For Ge (diamond), the aim is to locate the share of Ge replaced by Si at which the Grüneisen parameter equals 0.68 within 0.01. The runs below were done with PBE in VASP. Calculations for this entry are available only at 12.5, 50, 87.5 and 100 %.

A first calculation at 100 % returns 0.50. The opening run sat at the end of the available range and fell short of the target. Only one direction is left to try, so 50 % follows, with a result of 0.68. With this the result falls inside the tolerance, so no further runs are needed.